At which pressure does the minimum direct gap of GeSn2N4 (I-42d) come to 1.73 eV, within 0.06 eV? The search answers this with HSE06@PBE calculations in GPAW 26.7.0. Atomic positions and cells were relaxed beforehand with PBE. Calculations are available only at 0, 4, 8 and 16 GPa.

The starting point is 0 GPa. There the value is 1.42 eV.

The first run used an extreme setting. Its value was too low. Only settings on one side remain. The next run uses 8 GPa. It gives 2.03 eV.

The straight line through the last two points gives 4.1 GPa. The nearest possible setting is 4 GPa. There the value is 1.70 eV.

The target of 1.73 eV is reached within the tolerance. The search ends after three runs.